### Finding the pressure that gives GeO2 (rutile) a specified band gap

At which pressure does the band gap of GeO2 (rutile) come to 2.18 eV, within 0.04 eV? Calculations with LDA, carried out in Quantum ESPRESSO 7.5, are used to answer this. Calculations can be carried out only at the following settings: 0, 4, 8, 12 and 16 GPa.

The initial calculation at 8 GPa yields 2.37 eV. The value is too high, and with only one run the direction is undetermined. The second run, at 4 GPa, gives 2.17 eV. This result is acceptable within the tolerance, which ends the search. If interpolated between the runs, the setting for exactly 2.18 eV is about 4.20 GPa.